Volume per atom of SiO2 (P3_221) as a function of strain along [0001] under uniaxial stress

Calculations with PBE in VASP 6.6.1 locate the strain along [0001] under uniaxial stress that brings the volume per atom of SiO2 (P3_221) to 13.646 Å³, within 0.020 Å³. Results are available solely for 0, +1, +2 and +3 %.

The first run, at 0 %, gives 13.430 Å³. With the current value too low, the search moves to +2 %, because stretching a crystal usually gives it more volume. This setting gives 13.636 Å³. The target of 13.646 Å³ is thus met within the tolerance.